For Cd3HgSe2S2 (P3m1), I searched for the biaxial strain in the (0001) plane that sets its mean nearest-neighbour distance to 2.566 Å, within 0.001 Å, using Stillinger-Weber in LAMMPS 22 Jul 2025. The settings available to me were limited to 0, +1, +2 and +3 %.

My first run, at 0 %, gives 2.558 Å. So far the value was too low. It is well established that stretching a crystal usually moves its atoms apart, so the next setting to try was +2 %, and it gave 2.573 Å.

A straight line through the last two runs reaches the target at about +1.1 %. The nearest setting available is +1 %, and it gives 2.566 Å. That is close enough to the target of 2.566 Å, so the search ends after three runs.